Finding a crystal among crystals of space group R3m that has the wanted band gap

This entry follows a search through 14 crystals of space group R3m for a band gap of 0.676 eV, within 0.100 eV. Each candidate is calculated in turn with r2SCAN, using GPAW. The crystal structures were relaxed with PBE before these calculations.

Here is the mean atomic mass of every candidate, known beforehand:

| candidate | mean atomic mass (u) |
|---|---|
| CsGeBr3 | 89 |
| GeTe | 100 |
| Ga3InSb3P | 90 |
| GaBP2 | 36 |
| ZnHgTeSe | 118 |
| CsGeCl3 | 62 |
| CsGeI3 | 117 |
| SrTiO3 | 37 |
| CuBS2 | 35 |
| ScAuTe2 | 124 |
| Ga2BiP | 95 |
| ZnSnN2 | 53 |
| GaAlN2 | 31 |
| GaInSbAs | 95 |

In earlier results for crystals of space group R3m, the ones with a higher mean atomic mass have mostly had a smaller band gap. We use this to pick the next candidate.

A first calculation for GaAlN2 gives a band gap of 3.151 eV. That is too high, so next comes a crystal with a higher mean atomic mass: GeTe, at 100 u. It gives 0.638 eV. So this is the crystal we were looking for.